Among 11 crystals of 5 elements, we seek one whose volume per atom equals 14.573 Å³ within 0.800 Å³. The volume per atom is computed with PBE in the unnamed plane-wave code, for a single candidate per run. We already know the mean atomic mass of all candidates, as listed here.

| candidate | structure | mean atomic mass (u) |
|---|---|---|
| Zn2Hg2TeSe2S | R3m | 106.19 |
| LaNbAlPbO6 | F-43m | 56.20 |
| MgTiGeSnO6 | R3 | 35.95 |
| Ba2Ca2TiRuO8 | Amm2 | 45.12 |
| CsLaZrHfO6 | Amm2 | 63.75 |
| Al3In3Sb2AsP3 | Aem2 | 69.73 |
| MnFeCo2Ni2Pt2 | P4/mmm | 92.02 |
| Ba5SrGaBiO2 | Pmm2 | 108.50 |
| BaSrTiRuO6 | P4/nmm | 46.99 |
| Zn2AlGaIn2O8 | R3m | 41.79 |
| Cs2HgPdICl5 | I4mm | 87.70 |

For crystals of 5 elements, earlier results indicate that the volume per atom is mostly larger when the mean atomic mass is higher. The next candidate is chosen with this in mind.

1. The first calculation, for Al3In3Sb2AsP3, gives 26.625 Å³.
2. We are above the target and go to a lower mean atomic mass: the calculation for Zn2AlGaIn2O8, with a mean atomic mass of 41.79 u, yields 11.862 Å³.
3. Joining the two latest results by a straight line, we expect the target near a mean atomic mass of 46.92 u. We take BaSrTiRuO6, whose mean atomic mass of 46.99 u is nearest, and obtain 12.633 Å³.
4. A straight line through the last two results puts the target at a mean atomic mass of about 60.07 u. Of the remaining candidates, CsLaZrHfO6 (63.75 u) comes nearest. It gives 14.849 Å³.

That meets the target of 14.573 Å³, so the search stops with this crystal.